For TiMo3CN3 (P3m1), we are looking for the biaxial strain in the (0001) plane that gives a mean nearest-neighbour distance of 2.1659 Å within 0.0010 Å. Each run is an r2SCAN calculation in VASP. Only -1.6, -0.8, 0, +0.8 and +1.6 % are open to us as settings for the runs.

Starting from -0.8 %, we get 2.1497 Å. Our current value is too low, and stretching a crystal usually moves its atoms apart. That tells us which side to search, so the next setting was 0 %, giving 2.1558 Å.

A straight line through the last two runs reaches the target at about +1.32 %. The nearest setting we can use is +1.6 %, which gives 2.1686 Å. Between 0 % and +1.6 % the value crosses the target, so +0.8 % was next. It gives 2.1622 Å. This search finds no suitable setting. The results for +0.8 % and +1.6 %, which are neighbours, enclose 2.1659 Å without either falling inside the tolerance. +1.6 % gets closest, with 2.1686 Å, and a linear interpolation suggests about +1.26 % would be needed.